**Finding a crystal with a chosen longitudinal speed of sound among crystals of space group Amm2 that contain sulfur**

The task is to find, among 10 crystals of space group Amm2 that contain sulfur, one whose longitudinal speed of sound is 3.895 km/s to within 0.040 km/s. Each candidate is calculated in turn with Stillinger-Weber in LAMMPS 22 Jul 2025. Before starting, it helps to look at what is already known. The volume per atom of each candidate has been calculated before and is given below.

| candidate | volume per atom (Å³) |
|---|---|
| Zn4TeSeS2 | 22.908 |
| CdHg3TeSeS2 | 27.812 |
| Hg4TeSe2S | 28.603 |
| Cd4TeSeS2 | 27.662 |
| CdHg3SeS3 | 25.740 |
| Cd3HgTeSeS2 | 27.733 |
| ZnCd3Te3S | 29.903 |
| Hg4TeSeS2 | 27.807 |
| ZnHg3TeSe2S | 27.045 |
| ZnCd3TeSe2S | 26.968 |

Earlier results for crystals of space group Amm2 that contain sulfur suggest a trend: a larger volume per atom usually comes with a lower longitudinal speed of sound. The choice of candidates follows this trend.

We start with Cd4TeSeS2. Its longitudinal speed of sound is 4.210 km/s. Too high. We therefore choose Hg4TeSe2S, with a larger volume per atom of 28.603 Å³, and obtain 3.059 km/s. A straight line through the last two results puts the target at a volume per atom of about 27.920 Å³. Of the candidates left, CdHg3TeSeS2 comes nearest, with 27.812 Å³, and it gives 3.374 km/s. Since we are below the target, we move to a smaller volume per atom. The candidate is Cd3HgTeSeS2 (27.733 Å³), and it gives 3.871 km/s. So this crystal fits the target within the tolerance, and we stop here.